Out of 14 crystals of space group I4mm that contain silicon, which has a maximum zone-centre phonon frequency without LO shift of 393.5 cm⁻¹, within 6.0 cm⁻¹? I computed candidates one after another with PBEsol in VASP.

Each candidate's mean nearest-neighbour distance, from earlier calculations:

```
candidate     mean nearest-neighbour distance (Å)
CaIrSi3                                    2.4971
VSiGe                                      2.5784
MoSiC                                      2.2683
LiLaSi3                                    2.6044
SrPtSi3                                    2.5777
LaRhSi3                                    2.5193
BaPtSi3                                    2.6231
ScIrSi3                                    2.4363
ZrIrSi3                                    2.4308
MoSiGe                                     2.6168
LaIrSi3                                    2.5256
Nb2V2Si4As3P                               2.5294
WSiGe                                      2.6286
NaIrSi3                                    2.5085
```

Going by past results for crystals of space group I4mm that contain silicon, those with a larger mean nearest-neighbour distance mostly show a lower maximum zone-centre phonon frequency without LO shift, and the candidate is chosen accordingly.

First up: LaIrSi3, giving 386.4 cm⁻¹. As the value fell short of the target, LaRhSi3, whose mean nearest-neighbour distance is smaller at 2.5193 Å, was calculated next and gave 369.1 cm⁻¹. The result of LaRhSi3 moved away from the target, so the mean nearest-neighbour distance is only part of the picture. As the value fell short of the target, CaIrSi3, whose mean nearest-neighbour distance is smaller at 2.4971 Å, was calculated next and gave 390.8 cm⁻¹. That is the one, so no further candidates need to be checked.